LiZnAs (half-Heusler): adjusting pressure to reach a set change in volume per atom

To find the pressure at which the change in volume per atom of LiZnAs (half-Heusler) comes to -6.99 % within 0.30 %, we ran PBEsol calculations in VASP 6.6.1. Calculations could be set up at 1.5, 3, 4.5 and 6 GPa and at no other settings.

A first run was made at 3 GPa and gave -4.39 %. The value was above the target. Since the direction was not yet known, we tried 1.5 GPa next and got -2.33 %. A linear estimate from the last two runs gave about 4.9 GPa. At 4.5 GPa, the nearest available setting, the result was -6.25 %. The step had been in the right direction but too small. A run further on, at 6 GPa, gave -7.94 %. Results for 4.5 GPa and 6 GPa, two neighbouring settings, enclosed the target of -6.99 %. Both lay outside the tolerance, so the search stopped without a match. Of the two, 4.5 GPa was closer with -6.25 %, and a linear estimate put the target at about 5.2 GPa.